# Selecting a crystal from the crystals that contain tellurium by its density of states at the Fermi level

To find a crystal among 10 crystals that contain tellurium with a density of states at the Fermi level of 0.9 states/eV per atom (within 0.1 states/eV per atom), candidates were calculated one after another at the PBE+D3(BJ) level using GPAW. The following table collects the volumes per atom of the candidates, which are known from earlier calculations.

| candidate | volume per atom (Å³) |
|---|---|
| HfTeSe (P3m1) | 26.4 |
| PtTe2 (CdI2 type) | 23.9 |
| SnTeS (R3m) | 25.1 |
| Ti2TeSe3 (P3m1) | 22.2 |
| ScSbTe2S (R3m) | 26.3 |
| GeSn2Te3SeS2 (P3m1) | 24.9 |
| NbTeS (P-6m2) | 21.4 |
| GaAsTeSe2 (R3m) | 23.2 |
| Re2TeSe3 (P3m1) | 20.2 |
| PtTeSe (P3m1) | 21.7 |

Among crystals that contain tellurium, a larger volume per atom has mostly gone with a lower density of states at the Fermi level in earlier results, and the choice of candidates is guided by this.

1. The first candidate is SnTeS, with a calculated density of states at the Fermi level of 0.6 states/eV per atom.
2. With the result below the target, we turned to PtTe2, whose volume per atom of 23.9 Å³ is smaller, and found 0.5 states/eV per atom.
3. This result for PtTe2 goes against the rule of thumb, moving away from the target, and so the volume per atom cannot be all that matters. Since the result falls short of the target, we moved to a smaller volume per atom and calculated PtTeSe (21.7 Å³), obtaining 0.4 states/eV per atom.
4. Contrary to the rule of thumb, the result for PtTeSe moved away from the target, which shows that the volume per atom alone does not determine the outcome. With the result below the target, we turned to Re2TeSe3, whose volume per atom of 20.2 Å³ is smaller, and found 0.8 states/eV per atom.

The search therefore ends with this crystal, which is the one that was sought.